This section determines the biaxial strain in the (110) plane for which Ga2Pt (antifluorite) has a phonon-limited resistivity at 300 K of 11.11 μΩ cm, with a tolerance of 0.01 μΩ cm. The calculations were done with the unnamed code at the PBEsol level. Calculations are available only at the following settings: -3, -2, -1 and 0 %.

At 0 %, the calculated value is 11.08 μΩ cm.

Run 1 was made at an extreme setting. Its result falls short of the target, which leaves the settings on one side as the only candidates. -1 % follows and yields 11.11 μΩ cm. The result is within the tolerance, so no further runs are needed. Total: two runs.